The aim is to find the biaxial strain in the (0001) plane at which TiAsCl (P3m1) has a minimum direct gap of 0.802 eV, to within 0.008 eV. The runs use PBE+D3(BJ) in VASP 6.6.1. The settings available for the runs are -1, -0.5, 0, +0.5 and +1 %, and no others.

We start at 0 % and get 0.870 eV. That is too high. One run does not show which way to go, so a second run follows at -1 %. It gives 0.741 eV.

A straight line through the last two runs reaches the target at about -0.53 %. The nearest available setting is -0.5 %, which gives 0.806 eV. This meets the target of 0.802 eV within the tolerance. The search is complete.